We look for a crystal with an elastic constant C33 of 247 GPa, within 9 GPa, among 9 crystals of space group I4/mmm. Each candidate is calculated separately with PET-OMAD-S, using UPET.

The volume per atom of each candidate is already known from earlier calculations and is listed in the table below.

| candidate | volume per atom (Å³) |
|---|---|
| KCu2Se2 | 20.64 |
| LuPd2Si2 | 16.30 |
| TiAl4 | 16.06 |
| TiAl3 | 15.60 |
| SrFe2P2 | 15.78 |
| Sc2PC2 | 12.32 |
| Al2Os | 13.78 |
| Nb8In | 18.01 |
| Ba2HfO4 | 16.40 |

The search is guided by a trend seen in earlier results for crystals of space group I4/mmm, where a larger volume per atom mostly comes with a lower elastic constant C33.

The first calculation, for Ba2HfO4, yields an elastic constant C33 of 188 GPa.

The value is below the target. The next candidate therefore has a smaller volume per atom: TiAl3, at 15.60 Å³, gives 202 GPa.

A straight line through the last two results puts the target at a volume per atom of about 13.03 Å³. Of the candidates left, Sc2PC2 (12.32 Å³) comes nearest, and it gave 448 GPa.

The result lies above the target, so the next choice is Al2Os, with a larger volume per atom of 13.78 Å³. This gives 305 GPa.

The search for a crystal with a target of 247 GPa stops here without a result. Judging from the computed values and the guiding rule, such a crystal would need a volume per atom between 13.78 Å³ and 15.60 Å³, and no candidate left to try lies in that interval. The nearest value came from TiAl3, which reached 202 GPa.